Question: at which pressure does the phonon-limited hole mobility at 300 K of CaTe (rock salt) reach 91.4 cm²/(V s), within 0.9 cm²/(V s)? Calculations with PBEsol in Quantum ESPRESSO answer it. Mobilities combine HSE06 bands (VASP) with GGA electron–phonon couplings (Quantum ESPRESSO). Only the following settings are available: 0, 0.5, 1 and 1.5 GPa.

The search begins at 1.5 GPa, with a result of 94.2 cm²/(V s). The first run used a setting at one end of the range. Its result was too high. Only settings on one side remain. The next run uses 0.5 GPa and gives 82.9 cm²/(V s).

Between 0.5 GPa and 1.5 GPa the value crosses the target. The run at 1 GPa gives 89.5 cm²/(V s). No setting reaches 91.4 cm²/(V s) within the tolerance. The two neighbouring settings 1 GPa and 1.5 GPa give results on either side of it. Of these, 1 GPa is closer, with 89.5 cm²/(V s). Drawing a straight line between the results gives roughly 1.20 GPa.